**CsAu (CsCl type): reaching a target in-plane stress by varying the biaxial strain in the (001) plane**

Target: an in-plane stress of 0.23 GPa for CsAu (CsCl type), within 0.02 GPa. The biaxial strain in the (001) plane is varied. Runs use PBEsol in Quantum ESPRESSO 7.5. Runs are available only at -1, -0.5, +0.5 and +1 %.

Starting at +0.5 % gives 0.11 GPa.

The value is too low, and more stretching needs more tensile stress. So +1 % comes next. It gives 0.22 GPa. That is close enough to 0.23 GPa. Search done after two runs.